The aim was to find the biaxial strain in the (0001) plane at which the volume per atom of AlGa3P2N2 (P3m1) reached 15.83 Å³, within 0.03 Å³. This was determined by calculations with PBEsol in the unnamed code. The available settings were limited to 0, +0.8, +1.6 and +2.4 %, and no runs were made at other values.

The run at 0 % came first and gave 15.47 Å³. The result up to this point was too low. Because stretching a crystal usually gives it more volume, the setting was changed to +0.8 %. This gave 15.66 Å³. A linear estimate from the last two runs gave about +1.52 %, and the calculation was therefore made at +1.6 %, the nearest setting, yielding 15.85 Å³. This was within the tolerance, and the search ended.